Using SevenNet-0 in SevenNet, the volume per atom of Co4Si3Ge (R3) is calculated at several values of the biaxial strain in the (0001) plane until it comes to 11.35 Å³, within 0.02 Å³. The available settings are -1.5, -0.75, 0, +0.75 and +1.5 %. Runs at other values are not possible.

The first run, at 0 %, gives 11.25 Å³. The value so far is too low. Since stretching a crystal usually gives it more volume, the next setting should lie on the side that corrects this, so the next run uses +0.75 %. It gives 11.34 Å³. With this, the target 11.35 Å³ is met within the tolerance. The search is complete.